The biaxial strain in the (010) plane is sought at which Sc5Al2P7 (C2/m) has a strain normal to the plane of -0.457 %, to within 0.060 %. The strain normal to the plane is calculated with PET-OMAD-S using UPET 0.3.1. Calculations are available only at the following settings: -2, -1, +1 and +2 %.

At +2 %, the first run yields -0.614 %. It is known that a crystal that is stretched in a plane usually gets thinner across it. As the value was too low, the search moved to -1 %, and the result was 0.322 %. The runs at -1 % and +2 % enclose the target, so the next run is placed at +1 %, yielding -0.311 %. The search ends without a match. The settings +1 % and +2 % are adjacent, and their results bracket the target of -0.457 %, yet both fall outside the tolerance. The closest result, -0.311 %, belongs to +1 %. A straight line between the two results meets the target at approximately +1.5 %.